Screening crystals that contain arsenic for maximum zone-centre phonon frequency without LO shift

This section identifies which of 9 crystals that contain arsenic has a maximum zone-centre phonon frequency without LO shift of 289 cm⁻¹, within 5 cm⁻¹. The maximum zone-centre phonon frequency without LO shift is calculated for one candidate at a time with MACE-MPA-0 in MACE 0.3.16.

The mean atomic mass of each candidate is already known and is listed below.

```
candidate   structure  mean atomic mass (u)
BaNbAsO6         P312                    45
In5AsP4           R3m                    77
CaCoNiAs2       I-4m2                    62
Al2GaSb2As         Cm                    74
AlInAsP          Pmm2                    62
In6SbAs4P          R3                    95
CsAsO2       P6_3/mmc                    60
Al2GaSb2As       Imm2                    74
Ni2SbAs         P-6m2                    79
```

Earlier results for crystals that contain arsenic show that those with a higher mean atomic mass mostly have a lower maximum zone-centre phonon frequency without LO shift. This trend guides the choice of candidates.

1. BaNbAsO6 is taken first and gives 708 cm⁻¹.
2. This is too high, so a crystal with a higher mean atomic mass is taken next: In6SbAs4P, whose mean atomic mass is 95 u. It gives 291 cm⁻¹.

This crystal thus meets the target of 289 cm⁻¹ within the tolerance and ends the search after two runs.